Among 10 crystals of space group Fdd2, I looked for one with a formation energy of −1.38 eV/atom to within 0.04 eV/atom. The calculations were done with PBE+U in VASP, one candidate at a time.

Here are the candidates with their mean atomic masses, which are known in advance:

| candidate | mean atomic mass (u) |
|---|---|
| NaLiMnO3 | 22.14 |
| Sr2GdSb2As2 | 103.69 |
| NiAg2Ge2O6 | 46.88 |
| Mn2Co2O7 | 30.89 |
| Eu3Sb2As2 | 121.32 |
| Cr2S2O9 | 24.01 |
| KNa2Co2O4 | 29.66 |
| RbK2Fe2O4 | 37.71 |
| Mn3PbSO8 | 40.93 |
| K2NiC2O6 | 23.35 |

In earlier results for crystals of space group Fdd2, the ones with a higher mean atomic mass were mostly also the ones with a higher formation energy, and that guided the order of the search.

1. Starting with Mn3PbSO8, the result was −1.58 eV/atom.
2. Since the result is below the target, I moved to a higher mean atomic mass and took NiAg2Ge2O6 (46.88 u), which gave −1.41 eV/atom.

That matches the target of −1.38 eV/atom within the tolerance, so this is the crystal I was looking for. It took two runs to find it.